Selection among crystals that contain silicon by density

The task is to find which of 9 crystals that contain silicon has a density of 5.59 g/cm³, within 0.20 g/cm³. The density is calculated for one candidate at a time with r2SCAN in GPAW 26.7.0.

The candidates and their known mean atomic mass are listed below.

\begin{tabular}{lrr}
\hline
candidate & structure & mean atomic mass (u) \\
\hline
ZrHf2TiSi4 & Pm & 76 \\
W2Mo2Si7Ge & P4mm & 69 \\
Zr2HfNiSi4 & Pm & 66 \\
Ti2VWSi8 & C222 & 46 \\
LiGaSi & half-Heusler & 35 \\
Si6GeC5 & Pmm2 & 25 \\
BaSi2 & P6/mmm & 64 \\
Si7C & R3 & 26 \\
ZrWSi4 & P2 & 65 \\
\hline
\end{tabular}

The selection relies on a trend seen in earlier results for crystals that contain silicon: a higher mean atomic mass mostly accompanies a higher density.

For the first candidate, LiGaSi, the density comes out as 3.41 g/cm³. As the result lies below the target, ZrWSi4 is chosen next for its higher mean atomic mass of 65 u. It yields 7.22 g/cm³. A straight line through the last two results places the target at a mean atomic mass of about 52 u. Of the remaining candidates, Ti2VWSi8 comes closest, at 46 u, and gives 5.70 g/cm³. The value is within the tolerance of the target, so this is the crystal that was looked for, and three runs were needed.